At which strain along [001] under uniaxial stress does the band gap of Mg2SiO4 (spinel) reach 6.914 eV, within 0.010 eV? Calculations with HSE06@PBE in GPAW 26.7.0 answer this. The structures used here come from an earlier relaxation with PBEsol. Runs are possible at -1, 0, +1 and +2 % and at no other setting.

We start at 0 %. The result is 6.943 eV. Since the result is too high and one point alone does not give a direction, a second run follows at +2 %. The result is 6.794 eV. The results at 0 % and +2 % enclose the target. A run at +1 %, in between, gives 6.877 eV. The search ends without a match. The results for 0 % and +1 %, which sit next to each other among the available settings, lie on either side of 6.914 eV, and neither is within the tolerance. The best of them is 0 % with 6.943 eV. A straight line between them meets the target near +0.4 %.